For VWC2 (Pmm2), the question was at which biaxial strain in the (001) plane its volume per atom would equal 9.33 Å³, to within 0.03 Å³. Runs with PBEsol in VASP 6.6.1 were made to answer it. Only the settings -4.5, -3, -1.5 and 0 % were available for the runs.

A first run was made at 0 % and gave 9.71 Å³.

The value so far was too high. Since stretching a crystal usually gives it more volume, the next run used -3 %, which gave 9.33 Å³.

That value was close enough to 9.33 Å³, and no further runs were made. In total the search took two runs.